Using PBEsol in GPAW, candidates from 12 tantalum-doped crystals are calculated one after another to find a change in volume per atom of 0.5 %, within 0.1 %.

Listed below is the distance to the site's neighbours of every candidate, as obtained in earlier calculations.

```
candidate  crystal structure                                                             defect  mean distance to neighbours (Å)
ZrGa3                 I4/mmm                                         Ta-doped, cell of 36 atoms                             2.87
WC                   WC type                                         Ta-doped, cell of 36 atoms                             2.22
NbAlRu2              Heusler                                         Ta-doped, cell of 32 atoms                             2.65
ZrTi3O8                 C222                                         Ta-doped, cell of 36 atoms                             1.98
ScFe2            cubic Laves                                         Ta-doped, cell of 24 atoms                             2.85
SrGa2                 P6/mmm                                         Ta-doped, cell of 24 atoms                             3.04
Zr5Ge3              P6_3/mcm                                         Ta-doped, cell of 32 atoms                             3.19
NbCu3Se4               P-42m  Ta-doped, −3% biaxial strain in the (001) plane, cell of 32 atoms                             2.63
ZrCu4Ag                F-43m                                         Ta-doped, cell of 24 atoms                             2.86
ZrV2             cubic Laves                                         Ta-doped, cell of 24 atoms                             2.99
Zr2CN                   R-3m                                         Ta-doped, cell of 28 atoms                             2.25
NbCo3             Cu3Au type                                         Ta-doped, cell of 32 atoms                             2.54
```

Earlier results for tantalum-doped crystals show that those with a larger distance to the site's neighbours mostly have a smaller change in volume per atom, and this guides the choice. First in line is Ta-doped Zr2CN, whose change in volume per atom is −1.0 %. The value lies below the target, so the search turns to a smaller distance to the site's neighbours and takes Ta-doped ZrTi3O8, at 1.98 Å. This gives 1.2 %. With the result too high, Ta-doped WC is chosen for its larger distance to the site's neighbours of 2.22 Å. It yields 0.5 %. Thus the crystal being looked for is found after three runs.